Finding a crystal with a chosen transverse speed of sound among crystals that contain oxygen

Which of 15 crystals that contain oxygen had a transverse speed of sound of 3.442 km/s, within 0.090 km/s? To find out, we calculated the transverse speed of sound of one candidate at a time, using SevenNet-0 in SevenNet. To guide the search, we used the mean atomic mass, which was already known for all candidates. The table below gives it.

\begin{tabular}{lrr}
\hline
candidate & structure & mean atomic mass (u) \\
\hline
Mg3Cd5O8 & Pm & 47.68 \\
Sc2TiBiO6 & R3 & 44.28 \\
MgZnGe2O6 & R3 & 33.09 \\
SrSnO3 & cubic perovskite & 50.87 \\
Mg2ZnCd2O5 & Cm & 41.88 \\
MgSc4ZnO8 & F-43m & 28.39 \\
WMoO6 & P4/mmm & 46.97 \\
Ta3RuO8 & R-3 & 64.33 \\
Hf2Sb2O7 & Fd-3m & 64.77 \\
TiSiO4 & Cmmm & 23.32 \\
Al4GeO8 & C2/m & 23.73 \\
TiPbSeO2 & P4/mmm & 73.21 \\
LuAlGaInO6 & Cm & 48.25 \\
Ca2LuRuO6 & C2/m & 45.22 \\
ZrGe2SnO8 & Cmmm & 40.27 \\
\hline
\end{tabular}

Our choice was guided by earlier results for crystals that contain oxygen. In those, a higher mean atomic mass had mostly come with a lower transverse speed of sound.

We started with Sc2TiBiO6. Its transverse speed of sound was 2.835 km/s. This was too low, so next we chose a crystal with a lower mean atomic mass: MgZnGe2O6, whose mean atomic mass is 33.09 u. It gave 3.501 km/s. Since this matched the target of 3.442 km/s closely enough, we had found the crystal we wanted.